# The effective hole mass of crystals that contain zinc: finding a suitable crystal

In this exercise, the effective hole mass of 16 crystals that contain zinc is calculated candidate by candidate with r2SCAN in VASP 6.6.1, until one is found at 0.94 mₑ within 0.07 mₑ.

Earlier calculations provide the band gap for every candidate. These values are collected below.

| candidate | structure | band gap (eV) |
|---|---|---|
| ZnSnN2 | Pna2_1 | 0.54 |
| MgZn2CdO4 | C2 | 1.36 |
| ZrZn4SiGeSnN8 | P1 | 2.17 |
| ZnPbSeS | Pmm2 | 0.68 |
| ZnMoN2 | P6_3/mmc | 0.46 |
| ZnHg2PbSe4 | R3m | 0.40 |
| ZnHg2PbS4 | R3m | 0.77 |
| SrZn2AsP | P4mm | 0.53 |
| ZnMoO4 | I4_1/a | 2.07 |
| Mg4ZnCdO6 | P-3m1 | 2.81 |
| MgZn8CdSe10 | P3m1 | 1.54 |
| ZnAlSbTe | R3m | 1.61 |
| Ti3ZnCdO8 | R3m | 2.44 |
| Zn2SiSnN4 | Pc | 1.99 |
| Zn4SiGe3N8 | P1 | 2.43 |
| ZnCd4HgTe6 | Pm | 0.85 |

Earlier results for crystals that contain zinc show that those with a larger band gap mostly have a larger effective hole mass as well. This guides the choice of the next candidate.

1. Starting with ZnSnN2, we obtain 0.24 mₑ.
2. This is too low, so a crystal with a larger band gap is taken next: MgZn2CdO4, with a band gap of 1.36 eV. It gives 0.84 mₑ.
3. Joining the last two results by a straight line, we expect the target at a band gap of roughly 1.50 eV. Among the candidates left, MgZn8CdSe10 (1.54 eV) is nearest, and its result is 0.50 mₑ.
4. For MgZn8CdSe10, the value moved away from the target rather than toward it. The band gap is therefore not the only factor, and the search goes on. Since the value is too low, the next candidate should have a larger band gap. We choose Zn2SiSnN4 (1.99 eV), which gives 0.92 mₑ.

This crystal is therefore the one sought, and the search ends here.